For GaInAg2S4 (I-4), the pressure required to bring the lattice parameter c to 10.77 Å, within 0.01 Å, was established by a series of PET-OMAD-S calculations with UPET 0.3.1. The search is limited to the values 0, 1, 2 and 4 GPa, at which calculations can be performed.

A value of 10.91 Å resulted from the initial run at 0 GPa.

The value obtained so far was too high. Since pressure usually shortens the lattice parameters, the search moved to 2 GPa, which gave 10.77 Å. The deviation from the target of 10.77 Å is smaller than the tolerance, and the search was stopped at this point.